I am looking for a crystal among 12 crystals of four elements whose minimum direct gap is 1.2 eV, within 0.3 eV. Each candidate is calculated in turn with PBE+D3(BJ) in CP2K 2026.2. Before these calculations, all structures were relaxed with r2SCAN. For all candidates the mean atomic mass is known in advance:

| candidate | structure | mean atomic mass (u) |
|---|---|---|
| Rb2NaAlF6 | Fm-3m | 33 |
| MgAlInO4 | Imma | 33 |
| MgCd2HgS4 | Cm | 72 |
| AlInAsP | P3m1 | 62 |
| Mg2Hg2SeS3 | R3m | 78 |
| Zn2CdHg2S5 | Imm2 | 80 |
| NaSrIn3P4 | P-43m | 64 |
| Cs2NaAlF6 | Fm-3m | 43 |
| Ga3In4AsP6 | Cm | 66 |
| AlGa2AsP2 | P3m1 | 51 |
| MgCd2HgSe4 | Cm | 96 |
| Sr2MgPb2O7 | P-42_1m | 60 |

The choice is guided by earlier results for crystals of four elements. In these, crystals with a higher mean atomic mass mostly have a smaller minimum direct gap. The first candidate is Rb2NaAlF6, and its minimum direct gap comes out as 7.3 eV. The result is above the target. I turn to a crystal with a higher mean atomic mass, Mg2Hg2SeS3 (78 u), which gives 0.6 eV. A linear estimate from the last two results gives a mean atomic mass of about 74 u. The closest remaining candidate is MgCd2HgS4 (72 u). Its result is 1.1 eV. This is the crystal that was looked for, so the search ends here.